**Adjusting the biaxial strain in the (10-10) plane to set the band gap of YScAlN3 (P3m1)**

We sought the biaxial strain in the (10-10) plane at which YScAlN3 (P3m1) had a band gap of 1.22 eV, within 0.01 eV, and answered the question with mBJ in VASP. The crystal structures had been relaxed beforehand with PBEsol. Only the settings -2.4, -1.6, -0.8 and 0 % were open to calculation.

The search began at -2.4 %, where the value came out at 1.15 eV.
A value that was too low came from the first run, which had used the outermost setting. This left settings on a single side, and the run with -1.6 % that came next gave 1.19 eV.
A straight line through the two most recent runs met the target at roughly -1.00 %. Since -0.8 % was the nearest available setting, it was taken next. It gave 1.22 eV.
It fell within the tolerance, so the search stopped at this point.

The entries in the table below follow the sequence in which the calculations were performed.

```
strain (%),band gap (eV)
-2.4,1.15
-1.6,1.19
-0.8,1.22
```